## Matching a target effective hole mass within crystals that contain arsenic

Calculations with LDA in SIESTA 5.4.2 are used, one candidate at a time, to find which of 13 crystals that contain arsenic reaches an effective hole mass of 1.19 mₑ, allowing 0.04 mₑ.

Earlier calculations have already provided the band gap of every candidate, summarised in the table that follows.

| candidate | band gap (eV) |
|---|---|
| AlB2Sb2As (P3m1) | 0.8 |
| Al2Ga2InAs5 (Cm) | 0.8 |
| CdSiAs2 (I-42d) | 0.7 |
| Al3In3As5P (P3m1) | 0.7 |
| Ga4In4As3P5 (P1) | 0.6 |
| AlGa2SbAs2 (I-4m2) | 0.3 |
| ZrCoAs (half-Heusler) | 1.3 |
| Al3AgAs2Se2 (P-4m2) | 1.1 |
| In5AsP4 (R3m) | 0.4 |
| Mg6As3P (R-3m) | 0.5 |
| Al3GaSb3As (Cm) | 0.5 |
| In3AsP2 (Imm2) | 0.3 |
| Na3AsS3 (R3c) | 2.0 |

The choice is guided by earlier results for crystals that contain arsenic, in which the band gap and the effective hole mass mostly rise together. The search opens with CdSiAs2, for which the result is 0.11 mₑ. To bring the result up, a crystal with a larger band gap is needed, and Na3AsS3, with a band gap of 2.0 eV, gives 1.32 mₑ. To bring the result down, a crystal with a smaller band gap is needed, and Al3AgAs2Se2, with a band gap of 1.1 eV, gives 0.32 mₑ. As the result is too low, the search moves to a larger band gap and takes ZrCoAs (1.3 eV), which comes out at 1.19 mₑ. This meets the target of 1.19 mₑ within the tolerance, so this crystal is the match, after four runs.